This section searches 9 crystals that contain nitrogen for one whose bulk modulus equals 334 GPa, allowing a deviation of 10 GPa. Each candidate is calculated separately in MACE 0.3.16 with MACE-MPA-0.

The following table lists the volume per atom of the candidates, taken from earlier calculations.

| candidate | structure | volume per atom (Å³) |
|---|---|---|
| VMo2N3 | P-6m2 | 9.650 |
| LaMgNO | P4/mmm | 15.033 |
| Nb2W3C2N3 | P-6m2 | 10.441 |
| Al6As3P2N | P31m | 19.675 |
| ZrVN | Pmn2_1 | 13.214 |
| Ti5NbC2N2 | C2 | 11.761 |
| VWN2 | P-6m2 | 9.342 |
| ZrHfCN | Pmn2_1 | 12.338 |
| Li5TiAs2N | P4/mmm | 13.944 |

Earlier results for crystals that contain nitrogen show that those with a larger volume per atom mostly have a lower bulk modulus. This tendency guides the choice of candidates here.

The search begins with LaMgNO, for which the calculation gives 100 GPa. Since the result falls short of the target, the next candidate is chosen with a smaller volume per atom. This is VWN2, with a volume per atom of 9.342 Å³, and its calculation yields 336 GPa. With this result, the crystal sought has been found, the target of 334 GPa having been met after two runs.